This workflow looks for the pressure that brings the basal-plane phonon-limited resistivity at 300 K of Ti2AlN (P6_3/mmc) to 14.7 μΩ cm, with a tolerance of 0.2 μΩ cm. The calculations use PBEsol in the unnamed code. Runs are available only at the following settings: 0, 5, 10 and 15 GPa.

The first run, at 0 GPa, gives 16.6 μΩ cm. The first run used the setting at one end of the available range, and its result was too high. Only settings on one side of it remain, so the next run uses 10 GPa, which gives 13.4 μΩ cm. A straight line through the last two runs reaches the target at about 5.9 GPa. The nearest available setting is 5 GPa, which gives 14.8 μΩ cm. With this result inside the tolerance, the workflow stops, having used three runs in total.